### Search among crystals that contain silicon for a target band gap

Among 8 crystals that contain silicon, one with a band gap of 1.216 eV within 0.050 eV is sought. LDA calculations in Quantum ESPRESSO treat one candidate at a time. All crystal structures are those relaxed with PBEsol before the present runs. The candidates and their mean atomic masses, known in advance:

```
candidate  structure  mean atomic mass (u)
Ni6Si2Ge       P-62m                  53.4
CoNiSi          Amm2                  48.6
ZnAu2SiS4        I-4                  77.0
TiTaSi2         R-3m                  71.2
HfTiSiGe          Pm                  81.8
Si3N4           P31c                  20.0
Si2SnPbO8       Imm2                  42.5
HfSiC2          P3m1                  57.6
```

In earlier results for crystals that contain silicon, those whose mean atomic mass is higher mostly have a smaller band gap. The selection follows this rule, restricted to crystals that contain silicon. CoNiSi comes first and gives 0.000 eV. The result falls short of the target. Next is Si2SnPbO8, whose mean atomic mass is lower at 42.5 u, and it gives 1.217 eV. This crystal is the one sought, and the search ends after two runs.